Which of these 12 crystals of three elements has a minimum direct gap of 5.04 eV, within 0.20 eV? We calculate the minimum direct gap one candidate at a time, using B3LYP in VASP. Before these calculations, the structures were relaxed with PBEsol.

The table lists the known mean atomic mass of each candidate.

```
candidate,structure,mean atomic mass (u)
Ca5As3H,P6_3/mcm,47.4
Ca3BiN,Pm-3m,68.6
TaVO5,I4mm,44.6
Mg2TiO4,Imma,22.9
BeHg2Te3,P3m1,132.2
SrCaF4,R-3m,33.9
YInN2,Cmmm,57.9
TiSiC2,P3m1,25.0
TiSiO4,P2,23.3
BaTiO3,P4mm,46.6
AlGaO3,R3m,28.9
SnSiO4,C222_1,35.1
```

Earlier results on crystals of three elements are used here. In that group, the minimum direct gap is mostly smaller where the mean atomic mass is higher.

Start: TiSiO4, with a minimum direct gap of 5.96 eV. Too high. Next is a crystal with a higher mean atomic mass: SnSiO4, at 35.1 u. It gives 5.07 eV. The target was 5.04 eV. This crystal meets it, so the search stops.